## Effect of biaxial strain in the (001) plane on the density of ZrHf3O8 (P1)

The aim is the biaxial strain in the (001) plane giving ZrHf3O8 (P1) a density of 9.124 g/cm³, within 0.020 g/cm³, found by PBE calculations in VASP. Values exist only at -1.5, -0.75, 0, +0.75 and +1.5 %, with no intermediate settings.

The first run, at 0 %, gives 9.208 g/cm³.

It is known that stretching a crystal usually lowers its density. As the value obtained so far is too high, +0.75 % is chosen next and yields 9.116 g/cm³.

This meets the target within the tolerance and concludes the search.

The exact target of 9.124 g/cm³ corresponds, by interpolation, to about +0.685 %.